This section describes a search among 11 crystals that contain barium for an elastic constant C44 of 19 GPa, allowing 2 GPa. Candidates are calculated one at a time with PET-OMat-S in UPET.

We begin from the mean nearest-neighbour distance of the candidates, taken from earlier calculations and given in the table that follows.

| candidate | mean nearest-neighbour distance (Å) |
|---|---|
| BaSe (rock salt) | 3.34 |
| Ba3Sr3V2N6 (P-6) | 2.20 |
| BaS (rock salt) | 3.23 |
| BaTe (rock salt) | 3.55 |
| Ba3SrSi8 (R32) | 2.75 |
| BaCaWMoO8 (I-4) | 1.94 |
| BaRuO3 (cubic perovskite) | 2.19 |
| Ba2TaMnO6 (P4/mmm) | 2.17 |
| BaZrFe2O6 (P4/mmm) | 2.10 |
| BaAl3Cu (I4mm) | 2.76 |
| Ba2MgS3 (P-3m1) | 2.98 |

Among crystals that contain barium, a larger mean nearest-neighbour distance mostly goes with a lower elastic constant C44, as earlier results show. This tells us which candidates to try first.

Starting with BaRuO3, we obtain an elastic constant C44 of 77 GPa.

The result lies above the target, and we therefore turn to a crystal with a larger mean nearest-neighbour distance: BaTe, whose mean nearest-neighbour distance is 3.55 Å. It gives 11 GPa.

The linear estimate from the last two results is a mean nearest-neighbour distance of about 3.39 Å. Among the remaining crystals, BaSe, with 3.34 Å, is nearest, and its value is 15 GPa.

Drawing a straight line through the last two results, we expect the target near a mean nearest-neighbour distance of 3.13 Å. The closest remaining candidate is BaS (3.23 Å), which yields 18 GPa.

With this value inside the tolerance, the search is complete after four runs, and this crystal is the one sought.